The question is which of 10 crystals that contain rubidium has a band gap of 0.776 eV, to within 0.100 eV. We answer it with PBEsol calculations in CP2K, one candidate at a time. We use crystal structures that were previously relaxed with r2SCAN. The table collects the mean atomic mass of the candidates, which we know before starting.

```
candidate    structure  mean atomic mass (u)
RbAuH2S2            Pm                    58
Rb2Au2I5Cl          Cm                   123
Rb2Au2I3Cl3         P1                   105
RbK2Cl3           Immm                    45
Rb2YAgCl6        Fm-3m                    58
Rb2PdBr6         Fm-3m                    84
RbAuCl3           C2/m                    78
Rb2AgBiCl6       Fm-3m                    70
Rb2Pd3Se4         Fddd                    90
Rb2PdF6          Fm-3m                    43
```

Among crystals that contain rubidium, a higher mean atomic mass mostly goes with a smaller band gap in earlier results. We use this trend to choose the next candidate.

1. The search begins with Rb2AgBiCl6, which yields 1.585 eV.
2. Being above the target, this points to a crystal with a higher mean atomic mass, and Rb2PdBr6, at 84 u, yields 0.389 eV.
3. A linear estimate from the last two points suggests a mean atomic mass near 79 u. The closest remaining candidate is RbAuCl3, at 78 u, giving 0.805 eV.

The result identifies this crystal as the one sought.